I searched 11 crystals that contain iodine for a minimum direct gap of 0.8 eV, allowing 0.1 eV. The calculations were made with PBE+D3(BJ) in VASP 6.6.1, one candidate after another. From earlier calculations, the formation energy of every candidate is already known. The values are as follows.

```
candidate          formation energy (eV/atom)
SiPI (Ima2)                              0.02
In2PI (R3m)                             -0.16
YIO (P4/nmm)                            -2.96
LiIO4 (I4_1/a)                          -0.77
MgZnAsI (P3m1)                          -0.52
BiSbS2I2 (Pmc2_1)                       -0.59
AuBiAsI (R3m)                            0.01
BaZrI2O2 (P4mm)                         -2.47
ZrPbI2O2 (P4mm)                         -1.92
ScI3 (P-31m)                            -1.59
CdGeI4 (Pm)                             -0.75
```

For crystals that contain iodine, earlier results indicate that the minimum direct gap is mostly smaller where the formation energy is higher. The choice of candidates followed this.

Starting with YIO, I obtained a minimum direct gap of 3.6 eV. That is too high, so I took a crystal with a higher formation energy next: SiPI, with a formation energy of 0.02 eV/atom. It gave 0.8 eV. That result identifies the crystal I was looking for, and no further candidates were examined.